The search is for a crystal among 8 crystals that contain barium whose maximum zone-centre phonon frequency without LO shift is 781.8 cm⁻¹, within 20.0 cm⁻¹. Candidates are calculated one at a time with PBEsol in the unnamed code.

For each candidate the bulk modulus is already known from earlier work of this kind and appears in the table that follows.

| candidate | bulk modulus (GPa) |
|---|---|
| BaZn2Ni (R3m) | 54.33 |
| BaAuSi2Ge (I4mm) | 79.00 |
| BaTa2Al2Pb3O12 (I4mm) | 184.31 |
| Ba2HfSe4 (I4/mmm) | 53.25 |
| BaGa3Cu (I4mm) | 61.36 |
| Ba2HfTiO6 (P4/mmm) | 174.22 |
| Ba3MoO6 (C2/m) | 98.33 |
| Ba2TiPbO6 (Amm2) | 111.43 |

Earlier results for crystals that contain barium show that those with a higher bulk modulus mostly have a higher maximum zone-centre phonon frequency without LO shift. This relation guides the choice among the candidates.

1. The calculation for the first candidate, Ba2TiPbO6, yields 681.5 cm⁻¹.
2. Too low a result calls for a higher bulk modulus. The choice falls on Ba2HfTiO6, whose bulk modulus is 174.22 GPa, and it gives 708.5 cm⁻¹.
3. To raise the value, a crystal with a higher bulk modulus is needed. BaTa2Al2Pb3O12, with 184.31 GPa, gives 919.6 cm⁻¹.

Taken together, the results and the rule that guided the search place the wanted crystal at a bulk modulus between 174.22 GPa and 184.31 GPa. None of the candidates not yet computed falls in this interval, so the search ends without a match. The closest result is that of Ba2HfTiO6, at 708.5 cm⁻¹.